The aim is to find the strain along [100] under uniaxial stress at which TiWO5 (Pmm2) has a density of 6.23 g/cm³, to within 0.01 g/cm³. Calculations use PET-OMAD-S+D3(BJ) in UPET. Only the settings -1.2, 0, +1.2 and +2.4 % can be computed, and the search is restricted to them.

Starting from 0 %, the calculation returns 6.34 g/cm³. So far the result is too high. It is known that stretching a crystal usually lowers its density. This points to +1.2 % as the next setting, which yields 6.29 g/cm³. From the last two runs, a linear estimate gives +2.6 %. At +2.4 %, the closest available setting, the result is 6.23 g/cm³. That meets the target of 6.23 g/cm³ within the tolerance. The search ends after three runs.